# Searching crystals that contain chromium for a set density

The task was to find, among 15 crystals that contain chromium, one whose density was 12.79 g/cm³ within 0.20 g/cm³. Candidates were calculated one at a time with r2SCAN in VASP. The known mean atomic mass of all candidates is given below.

\begin{tabular}{lr}
\hline
candidate & mean atomic mass (u) \\
\hline
Cr5W3 (Cmm2) & 101.4 \\
ScCr2 (P6\_3/mmc) & 49.6 \\
ZrCr2MoN4 (P3m1) & 43.4 \\
Cr6GeSn (P-6m2) & 62.9 \\
MgCrO4 (I4\_1/amd) & 23.4 \\
HfCrC2 (P4/mmm) & 63.6 \\
CrTeO6 (P4/mmm) & 34.4 \\
CrAgO2 (C2/m) & 48.0 \\
VCr3 (Fm-3m) & 51.7 \\
CrSb (NiAs type) & 86.9 \\
Cr2TlBiO6 (Pmm2) & 61.3 \\
BaCr3O4 (Cmmm) & 44.7 \\
LaCrO3 (R-3c) & 47.8 \\
Cs2KCrF6 (Fm-3m) & 47.1 \\
CrW2O9 (P4/mmm) & 47.0 \\
\hline
\end{tabular}

For crystals that contain chromium, a higher mean atomic mass had mostly come with a higher density in earlier results, so the search followed that trend. The search began with BaCr3O4, at 4.66 g/cm³. To bring the value up, we picked Cr5W3, with a higher mean atomic mass of 101.4 u, and obtained 12.73 g/cm³. It met the target of 12.79 g/cm³, so no further crystals were examined.